Target mean nearest-neighbour distance among crystals that contain zinc

A mean nearest-neighbour distance of 1.842 Å, within 0.040 Å, is looked for among 13 crystals that contain zinc. Candidates are calculated singly with PBEsol in Quantum ESPRESSO.

Known values of mean atomic mass for all candidates are given in the following table.

\begin{tabular}{lrr}
\hline
candidate & structure & mean atomic mass (u) \\
\hline
CaZn2Cd3S6 & P3m1 & 58.37 \\
MgZnSi2N4 & Pc & 25.24 \\
Ba2ZnB2O6 & R-3m & 41.60 \\
Zn3Te2Se & P-3m1 & 88.39 \\
LaZn5 & P6/mmm & 77.63 \\
HfZnGeSnO6 & R3 & 53.12 \\
Zn5TeSe2S2 & I-4m2 & 67.66 \\
Zn2Co2Ru2SiGe & P-4m2 & 68.94 \\
MgZnTeSe & Pmm2 & 74.06 \\
ZnIn2Se4 & Aem2 & 87.27 \\
HfZnAu2 & Heusler & 159.45 \\
NaZnHI2 & Pmmm & 68.64 \\
MgZn3Cd2O6 & R3 & 45.10 \\
\hline
\end{tabular}

The candidates were chosen with the help of a trend seen in earlier results for crystals that contain zinc: where the mean atomic mass is higher, the mean nearest-neighbour distance is mostly larger as well.

First, ZnIn2Se4 is tried, giving 2.516 Å.

The result is above the target. MgZnSi2N4, whose mean atomic mass is lower (25.24 u), is calculated next, and 1.821 Å is obtained.

The target of 1.842 Å is met within the tolerance, so this crystal is the one that was looked for.